Goal: find the strain along [110] under uniaxial stress at which AlFe3 (Fm-3m) has a magnetocrystalline anisotropy energy of 0.011 meV/atom, within 0.001 meV/atom. We use LDA calculations in the unnamed code. The data set covers -0.75, 0, +0.75 and +1.5 % and no other settings.

The search begins at 0 %, with a result of 0.000 meV/atom. This is too low. One run does not show which way to go, so a second run is made at +1.5 %. It gives 0.011 meV/atom. That is within the tolerance. In total the search took two runs.